This memo sets out a search among 10 crystals of space group R3m that contain arsenic for a mean nearest-neighbour distance of 2.070 Å within 0.020 Å, calculating one candidate at a time with SCAN in VASP. The following table gives the known mean atomic mass for every candidate.

| candidate | mean atomic mass (u) |
|---|---|
| Mg2AsI | 62.6 |
| GaAlAs2 | 61.6 |
| Bi3AsSe3 | 134.1 |
| SbAs | 98.3 |
| AlIn6Sb3As4 | 98.6 |
| AlInSbAs | 84.6 |
| B5As2P3 | 29.7 |
| B5SbAs4 | 47.5 |
| SiPbAs2 | 96.3 |
| AlInBiAs | 106.4 |

The selection draws on earlier results for crystals of space group R3m that contain arsenic, in which a higher mean atomic mass has mostly been accompanied by a larger mean nearest-neighbour distance. The first candidate is Mg2AsI, with a mean nearest-neighbour distance of 2.599 Å. The value exceeds the target. We therefore moved to B5As2P3, whose mean atomic mass is lower at 29.7 u, and obtained 1.978 Å. This is below the target, so a crystal with a higher mean atomic mass was chosen next: B5SbAs4, whose mean atomic mass is 47.5 u. It gives 2.078 Å. This is the crystal sought, and the search ends after three runs.